The task is to find, among 12 crystals that contain carbon, one with a Young's modulus of 144.7 GPa ± 7.0 GPa. Candidates are calculated one after another with PET-OMat-S in UPET.

Before the search starts, the formation energy of the candidates is already available from earlier calculations. The values are collected here.

```
candidate	formation energy (eV/atom)
SiSnC (C2/m)	0.476
Si3GeC2 (Pmm2)	0.175
ZrSiC2 (Pm)	-0.258
Sc3PbC (Pm-3m)	-0.700
Si3PbC4 (P3m1)	0.370
Si5SnC4 (Cm)	0.547
TiVCN (P3m1)	-0.781
Lu2FeNi3B4C2 (C222)	-0.507
Fe8CN (Fm-3m)	0.014
Ti3CrC2 (P6_3/mmc)	-0.500
TaVC2 (P-6m2)	-0.376
Zn3Ge3B2C2 (P-6m2)	0.677
```

Earlier results for crystals that contain carbon show that those with a higher formation energy mostly have a lower Young's modulus. This guides the choice of the next candidate.

The first candidate is Ti3CrC2, with a Young's modulus of 249.9 GPa.

Since the value is too high, the next crystal should have a higher formation energy. The choice is Si3GeC2, at 0.175 eV/atom, and it yields 219.6 GPa.

Because the last result exceeds the target, Zn3Ge3B2C2 is taken next for its higher formation energy of 0.677 eV/atom. Its result is 106.7 GPa.

Joining the last two results by a straight line gives a formation energy of roughly 0.508 eV/atom for the target. The nearest candidate left is SiSnC (0.476 eV/atom), and it gives 166.0 GPa.

From the last two points, a straight line suggests a formation energy of about 0.548 eV/atom. Among those left, Si5SnC4 is closest at 0.547 eV/atom. Its result is 147.5 GPa.

This value satisfies the tolerance, and the search among the crystals stops with this one.